The aim here is to find the strain along [001] under uniaxial stress at which the uniaxial stress of Ge2Sn2Te3Se (Cm) reaches -0.439 GPa, within 0.040 GPa. Calculations with r2SCAN in VASP provide the answer. Because runs can only be performed at -1.5, -0.75, +0.75 and +1.5 %, the question comes down to choosing among these settings.

At +1.5 %, the opening run comes out at 0.333 GPa. It is known that more stretching needs more tensile stress. Since the value found so far is too high, the search shifts accordingly to +0.75 %, where the result is 0.176 GPa. On a linear estimate, the target lies at about -2.19 %. The nearest setting that can be used is -1.5 %, and it gives -0.421 GPa. This result is close enough to the target of -0.439 GPa, and the search stops.